At which share of As replaced by Sb does the density of AlGa3In2As6 (Cm) reach 5.09 g/cm³, within 0.01 g/cm³? Calculations with PET-OMat-S in UPET 0.3.1 answer this. The available settings are 0, 16.7, 66.7, 83.3 and 100 %, and no other values can be run.

The search begins with a run at 83.3 %, which gives 5.12 g/cm³.
Too high so far. To learn which way the value moves, we make a second run at 16.7 %, which gives 4.99 g/cm³.
A linear estimate based on the last two runs gives about 68 %. Running at the nearest setting, 66.7 %, yields 5.09 g/cm³.
This meets the target of 5.09 g/cm³ within the tolerance, and the search ends.